In this protocol the biaxial strain in the (111) plane is varied until the minimum direct gap of CsH (CsCl type), calculated with HSE06 in VASP, matches 3.625 eV within 0.005 eV. The structures used here were not relaxed in the present calculations but had previously been relaxed with PBEsol. Within the present set of calculations, the setting can take only the values 0, +1, +2 and +3 %, and values in between are not accessible.

Starting at +1 %, we obtain 3.590 eV. The first value is below the target, and to learn which direction to take, we perform a second run at +3 %, where the result is 3.533 eV. From a straight line through the last two points, the target should lie at about -0.2 %. The closest setting that can be used is 0 %, which yields 3.624 eV. This lies within the tolerance around the target of 3.625 eV, so the search ends here after three runs.